The aim is to find, among 13 crystals that contain silicon, one with a minimum direct gap of 5.052 eV, within 0.200 eV. Candidates are calculated one after the other with LDA in Quantum ESPRESSO 7.5.

Previous calculations provide the following mean nearest-neighbour distance for the candidates.

| candidate | mean nearest-neighbour distance (Å) |
|---|---|
| Hf5SiN8 (I-4) | 1.9221 |
| Si3SnC4 (P3m1) | 1.8949 |
| SiGe5N8 (R-3m) | 1.8927 |
| ZrSiO4 (Cmmm) | 1.8375 |
| Si11Sn (C2) | 2.3488 |
| SiGe (wurtzite) | 2.3745 |
| SiC (P3m1) | 1.7902 |
| Ge2SiN4 (Pm) | 1.7728 |
| ZrSiO4 (I4_1/amd) | 1.7014 |
| HfSi2C3 (P3m1) | 1.9152 |
| HfSiO4 (F-43m) | 1.6651 |
| Zr2SiGeO8 (I-4) | 1.7767 |
| BaGaSiH (P3m1) | 2.1076 |

Earlier results for crystals that contain silicon show that those with a larger mean nearest-neighbour distance mostly have a smaller minimum direct gap. This guides the choice of candidates. For SiGe, the first candidate, the minimum direct gap is 0.428 eV. Below target, so the next candidate is ZrSiO4 (I4_1/amd), with a smaller mean nearest-neighbour distance of 1.7014 Å. It gives 5.053 eV. With this result inside the tolerance, the crystal is identified and the search is complete after two runs.